# Searching crystals of space group R-3m that contain nitrogen for a wanted value of band gap

Using WC in FLEUR MaX-R8.1, we calculated the band gap of one candidate at a time, looking among 9 crystals of space group R-3m that contain nitrogen for a value of 0.608 eV within 0.060 eV. All crystal structures had been relaxed beforehand with PBE. The mean atomic mass of each candidate was already known and was listed in the table below.

```
candidate	mean atomic mass (u)
Y2ScGaN4	43.6
ZnSiN2	30.4
Hf3NbN4	85.6
Si3Ge3N8	29.6
Zr2Ti4NbN7	40.3
Nb2CN	53.0
YAlN2	36.0
Y2ScInN4	49.2
Y2ScAlN4	38.2
```

Among crystals of space group R-3m that contain nitrogen, earlier results showed that the band gap was mostly smaller where the mean atomic mass was higher. The search followed this trend. The search started with Si3Ge3N8. Its band gap was 1.545 eV. Since the last result was too high, a candidate with a higher mean atomic mass was taken. For Nb2CN (53.0 u), 0.000 eV was obtained. According to a straight line through the two latest points, the target corresponded to a mean atomic mass near 43.8 u. We chose Y2ScGaN4, whose mean atomic mass of 43.6 u came closest, and obtained 0.564 eV. The result was within the tolerance of the target, which identified this crystal as the one sought.